The task is to pick, from 10 crystals that contain iron, a crystal whose density of states near the Fermi level is 0.61 states/eV per atom, within 0.01 states/eV per atom. The density of states near the Fermi level is computed with r2SCAN+rVV10 in VASP 6.6.1, one candidate after another. Before these calculations, the structures had been relaxed with a different method, LDA. Here is the mean atomic mass of every candidate, which is already available.

```
candidate	mean atomic mass (u)
Fe3CoNiPd (Amm2)	65
BaFe2S4 (I4/m)	54
Fe2Pd3 (R-3m)	86
MnFeCo3Pd3 (Pmmm)	76
MnFeCo3Ni3 (Pmmm)	58
Ti2FeS4 (C2/m)	40
MnFe2Ni3 (P4/mmm)	57
FeHSe2 (Pnnm)	54
ScTa2Fe (P4/mmm)	116
HfTa2Fe (P4/mmm)	149
```

To choose the next candidate, it helps that for crystals that contain iron a higher mean atomic mass has mostly gone with a higher density of states near the Fermi level in earlier results. I started with Fe2Pd3, whose density of states near the Fermi level comes out as 0.73 states/eV per atom. Since the result is too high, I moved to a crystal with a lower mean atomic mass, namely Fe3CoNiPd (65 u), which gives 0.74 states/eV per atom. The result for Fe3CoNiPd moved away from the target, against the rule of thumb, so the mean atomic mass is not the only thing that matters here. Since the result is too high, I moved to a crystal with a lower mean atomic mass, namely BaFe2S4 (54 u), which gives 0.61 states/eV per atom. That is within tolerance, so this crystal is the answer to the search.